Finding the share of Ti replaced by Sn at which Ti3GeO8 (R3m) reaches a set lattice parameter c

This search looks for the share of Ti replaced by Sn that gives Ti3GeO8 (R3m) a lattice parameter c of 29.56 Å, within 0.07 Å. All runs use PBEsol in VASP. Calculations can be done for 0, 33.3, 66.7 and 100 % and for no other settings.

The first run is at 0 %. It gives 28.65 Å. Run one was at an extreme setting. The value was below the target. Only one direction is left to search. 33.3 % was tried next. Result: 29.12 Å. By a straight line through the last two results, the target lies near 64 %. 66.7 % is the closest setting available. It yields 29.56 Å. This lies within the tolerance. The search ends.

The runs described so far are collected in the table below, first to last.

| share replaced (%) | c (Å) |
|---|---|
| 0 | 28.65 |
| 33.3 | 29.12 |
| 66.7 | 29.56 |